Locating the share of Ga replaced by Al that yields the required electronic permittivity in GaN (wurtzite)

To find the share of Ga replaced by Al giving GaN (wurtzite) an electronic permittivity of 4.717 (tolerance 0.070), a series of PBE calculations was carried out in VASP 6.6.1. Runs can be carried out at 0, 33.3, 50, 83.3 and 100 %, and nowhere in between.

Starting at 50 %, the result is 5.157. This is too high, and a single run does not show which way to move, so a second run is made at 33.3 %. It gives 5.391. A straight line through the last two runs reaches the target at about 81 %. The nearest available setting is 83.3 %, which gives 4.739. As this is within the tolerance around the target, the search ends.